Picking one of the crystals of three elements by its volume per atom

Our candidates are 14 crystals of three elements. The goal is a volume per atom of 14.702 Å³, within 0.700 Å³. Each calculation uses MS0 in VASP and covers one crystal.

Here is the mean atomic mass of each candidate. These values are already known.

| candidate | mean atomic mass (u) |
|---|---|
| Zr3HfO8 (I-42m) | 48.35 |
| Si5GeSn2 (Cmm2) | 56.31 |
| LiNbO2 (P6_3/mmc) | 32.96 |
| Sr2AuSb (Heusler) | 123.49 |
| Nb6CoRh (Pm-3) | 89.91 |
| RbScO2 (P6_3/mmc) | 40.61 |
| AgBiTe2 (P4/mmm) | 143.01 |
| NiPd3Si8 (Pm-3m) | 50.22 |
| TiVGe (P4/nmm) | 57.15 |
| HfTiGe (P4/nmm) | 99.66 |
| Hf2N2O (I4/mmm) | 80.20 |
| Mo6As5P (P-62m) | 81.77 |
| HfInAu (half-Heusler) | 163.43 |
| YGaO3 (R-3c) | 41.33 |

Earlier results give us a rule of thumb for crystals of three elements. When the mean atomic mass is higher, the volume per atom is mostly larger too. This guides which candidate we try.

The first candidate is Zr3HfO8. Its volume per atom comes out as 11.295 Å³. The result is too low. We move to a higher mean atomic mass and take Hf2N2O (80.20 u). It gives 17.028 Å³. Using a straight line through the last two results, we aim for a mean atomic mass near 67.28 u. The best match left is TiVGe, at 57.15 u. It gives 14.814 Å³. TiVGe gives 14.814 Å³. That meets the target of 14.702 Å³. It took three runs.